### Finding the strain along [010] under uniaxial stress that gives Fe5Co2Ni3 (P2/m) the wanted volume per atom

Target for Fe5Co2Ni3 (P2/m): a volume per atom of 11.173 Å³, within 0.009 Å³. I change the strain along [010] under uniaxial stress and calculate each setting with PET-OMat-S in UPET. For this, I am restricted to runs at -2, -1, 0, +1 and +2 %.

The first run, at 0 %, gives 11.228 Å³. The current value is too high, and stretching a crystal usually gives it more volume. That points me to -2 %, which came out at 11.123 Å³.

A straight line through the last two runs reaches the target at about -1.0 %. The nearest setting available is -1 %, which gives 11.177 Å³. That matches 11.173 Å³ within tolerance. Done.